## Searching crystals of space group R-3m for a given volume per atom

We have 11 crystals of space group R-3m, and we want the one whose volume per atom comes to 11.2 Å³, give or take 0.3 Å³. Each candidate gets its own PBE calculation in VASP 6.6.1.

The mean atomic mass is known for each crystal on the list:

```
candidate  mean atomic mass (u)
CoAg2O2                      61
LiTlF4                       48
Er4Ni3B6                     70
Co6AuGe4                     76
TaNb                        137
Pd2Pt3                      160
Fe4Ni3                       57
SiGe3                        61
B6Sb                         27
SrCaF4                       34
ZrVC2                        42
```

Earlier results for crystals of space group R-3m show that those with a higher mean atomic mass mostly have a larger volume per atom, and we use this to guide the choice.

Our first choice is Co6AuGe4, and we get 12.8 Å³. The result exceeds the target, so a lower mean atomic mass is needed. Fe4Ni3 has 57 u and gives 11.4 Å³. This is the one, so we stop the search here.